**The share of Si replaced by Ge at which Si3N4 (Fd-3m) attains a given formation energy**

To determine the share of Si replaced by Ge at which Si3N4 (Fd-3m) attains a formation energy of −0.087 eV/atom, within 0.050 eV/atom, a series of PBE calculations was carried out in Quantum ESPRESSO. Only the settings 0, 33.3, 50, 83.3 and 100 % can be examined, as the runs are restricted to these values.

The value obtained at 100 %, the starting point, is 0.072 eV/atom. With the first run placed at one end of the range of settings and its result too high, the remaining candidates all lay on one side, and the following run, at 50 %, gave −0.461 eV/atom. From the last two runs, a linear estimate puts the target at roughly 85 %. The closest setting that can be used is 83.3 %, where the value is −0.096 eV/atom. With −0.096 eV/atom at 83.3 %, the value agrees with the target of −0.087 eV/atom, which completes the search.

The following table gathers all of the runs described above, arranged in the order in which they were made.

<table>
<tr><th>share replaced (%)</th><th>formation energy (eV/atom)</th></tr>
<tr><td>100</td><td>0.072</td></tr>
<tr><td>50</td><td>−0.461</td></tr>
<tr><td>83.3</td><td>−0.096</td></tr>
</table>